Using CP2K 2026.2 with PBE+D4, candidates among 11 crystals that contain oxygen are calculated one by one until one has a band gap of 2.455 eV, within 0.200 eV. Already available for all candidates is the mean atomic mass:

| candidate | mean atomic mass (u) |
|---|---|
| Ga2SiO5 (Pnma) | 30.94 |
| Ba2H3NO6 (P-62m) | 32.31 |
| LiGaO2 (P3m1) | 27.17 |
| CuO (P4_2/mmc) | 39.77 |
| LiAlO2 (R-3m) | 16.48 |
| BiAsO4 (P2_1/c) | 57.98 |
| RbKBi2O4 (C2) | 75.82 |
| HgO (zinc blende) | 108.29 |
| LuGaO3 (Cm) | 58.54 |
| Al2O3 (R3m) | 20.39 |
| CuPH2O2 (C2/m) | 21.42 |

Among crystals that contain oxygen, a higher mean atomic mass mostly goes with a smaller band gap, according to earlier results. The choice follows this.

Starting with BiAsO4, the band gap comes out at 3.061 eV. The result is above target. Next comes LuGaO3, whose mean atomic mass is higher at 58.54 u, and it gives 2.489 eV. Close enough to 2.455 eV, so this crystal is the answer. Stopped after two runs.